The aim here is to identify, among 12 crystals that contain molybdenum, a crystal whose formation energy equals -0.1629 eV/atom within 0.0300 eV/atom. Candidates are calculated one after another with PBEsol in GPAW 26.7.0.

The table below lists the volume per atom of each candidate, taken from earlier calculations.

```
candidate            volume per atom (Å³)
NbMo3N4 (P2/m)                        9.9
Ti6NbCo16Mo (I-42m)                  11.8
Ti2Mo3 (R-3m)                        15.3
WMo (Cmmm)                           15.5
ZrMn2Ru4Mo (R-3m)                    14.4
RuMoGe2 (P2_1)                       14.6
NbW4MoC6 (P-6m2)                     10.4
W2MoSi5Ge (Cm)                       13.6
FeCoPtMo (P4/nmm)                    13.0
W2MoO9 (P4/mmm)                      13.7
NbMo (CsCl type)                     16.3
ZrTi2MoC4 (C2/m)                     10.6
```

The choice is guided by a trend in earlier results for crystals that contain molybdenum: those with a larger volume per atom mostly show a higher formation energy. The search begins with NbMo, whose formation energy is calculated to be -0.1288 eV/atom. The result lies above the target. A candidate with a smaller volume per atom is therefore selected, namely WMo, at 15.5 Å³, and its calculation yields -0.0001 eV/atom. With WMo, the result moves away from the target, in contrast to what the rule of thumb suggests. Since the volume per atom is clearly not decisive by itself, the search is continued. Since the value exceeds the target, the next candidate should have a smaller volume per atom. The choice falls on RuMoGe2 (14.6 Å³), which gives -0.2444 eV/atom. On a linear estimate, the target should be met at a volume per atom near 14.9 Å³. Ti2Mo3, with a volume per atom of 15.3 Å³, is the nearest of the remaining crystals and gives -0.1549 eV/atom. With this value, the crystal meets the target of -0.1629 eV/atom and the search is complete after four runs.